### Selecting from crystals that contain oxygen by band gap

Task: among 12 crystals that contain oxygen, find one whose band gap is 1.960 eV, within 0.100 eV. The band gap comes from LDA calculations in GPAW 26.7.0, done one at a time. Relaxation of the structures was done earlier, using r2SCAN.

The known mean atomic masses of the candidates are listed below.

| candidate | structure | mean atomic mass (u) |
|---|---|---|
| InCuGe2O6 | R3 | 42.0 |
| Mg2TiSiO6 | Cm | 22.1 |
| ZrHfTi2O8 | Pm | 41.1 |
| SrPbO3 | I4/mcm | 68.6 |
| AlIn3Cu4O8 | P2/m | 47.1 |
| LiNbO3 | R-3c | 29.6 |
| LaYTe2O2 | Aea2 | 85.8 |
| Ba3Nb2PbO9 | P6_3/mmc | 63.3 |
| CaSO4 | Cmcm | 22.7 |
| PbZrO3 | cubic perovskite | 69.3 |
| K3Ta2NbB2O12 | Amm2 | 39.3 |
| Si2GePbO8 | C2 | 38.7 |

For crystals that contain oxygen, earlier results show that the band gap is mostly smaller where the mean atomic mass is higher. This helps in choosing which candidate to try. First comes Mg2TiSiO6, with a band gap of 3.442 eV. Too high. The search moves to a higher mean atomic mass and takes Si2GePbO8 (38.7 u). Its result is 1.945 eV. This crystal meets the target, which ends the search after two runs.